Reaching a chosen mean nearest-neighbour distance in TaNb3N4 (C2/m) by adjusting pressure

We want to find the pressure at which TaNb3N4 (C2/m) attains a mean nearest-neighbour distance of 2.150 Å, to within 0.001 Å. This is done with a series of calculations using MACE-MPA-0 in MACE 0.3.16. The calculations, however, can only be carried out at 0, 2.5, 5 and 10 GPa, and at no other settings.

We begin at 0 GPa, where the calculation yields 2.172 Å. The result up to this point is too high. It is known that pressure usually brings the atoms closer together, so the setting has to be shifted accordingly, and with 5 GPa the calculation gives 2.161 Å. From the last two points, a straight line hits the target at about 10.0 GPa. Running at 10 GPa, as close as the settings allow, yields 2.150 Å. The result is close enough to the target value of 2.150 Å to fall within the tolerance, and the search is complete after three runs.